The aim is to find, among 11 crystals of space group P-4m2, one with a mean nearest-neighbour distance of 1.8931 Å to within 0.0300 Å. Each candidate is calculated in turn with PBE+D3(BJ) in CP2K.

The table below lists the mean atomic mass of each candidate, which is already known:

```json
[
  {"candidate": "GaAlN2", "mean atomic mass (u)": 31.18},
  {"candidate": "AlGaIn2Sb4", "mean atomic mass (u)": 101.67},
  {"candidate": "CdHgS2", "mean atomic mass (u)": 94.28},
  {"candidate": "ZnHgTeS", "mean atomic mass (u)": 106.41},
  {"candidate": "Mg2SeS", "mean atomic mass (u)": 39.91},
  {"candidate": "GaBP2", "mean atomic mass (u)": 35.62},
  {"candidate": "AlPN2", "mean atomic mass (u)": 21.49},
  {"candidate": "GaAlP2", "mean atomic mass (u)": 39.66},
  {"candidate": "CdHgCl4", "mean atomic mass (u)": 75.80},
  {"candidate": "GaAlSb2", "mean atomic mass (u)": 85.06},
  {"candidate": "GaAlAs2", "mean atomic mass (u)": 61.64}
]
```

In earlier results for crystals of space group P-4m2, the mean atomic mass and the mean nearest-neighbour distance mostly rose together, with a higher mean atomic mass matching a larger mean nearest-neighbour distance. This informs which candidate comes next.

We begin with CdHgCl4, which gives 2.5415 Å. To bring the value down, the next candidate has a lower mean atomic mass. This is AlPN2 at 21.49 u, giving 1.9100 Å. With this, the crystal that was looked for is found.